Finding the pressure that gives CsPbI3 (cubic perovskite) a target maximum zone-centre phonon frequency without LO shift

At which pressure does the maximum zone-centre phonon frequency without LO shift of CsPbI3 (cubic perovskite) reach 113.4 cm⁻¹, within 2.0 cm⁻¹? We answer this with PBEsol calculations in VASP. Keep in mind that runs are possible only at 0, 0.5, 1 and 2 GPa.

We begin with 0 GPa, which gives 76.7 cm⁻¹. The first run used a setting at one end of the range, and its value came out too low. That leaves only settings on one side, so the next run uses 1 GPa, which gives 97.3 cm⁻¹. A straight line through the last two runs reaches the target at about 1.78 GPa. The nearest setting available is 2 GPa, and it gives 113.2 cm⁻¹. This matches the target of 113.4 cm⁻¹ within the tolerance, so the search stops after three runs.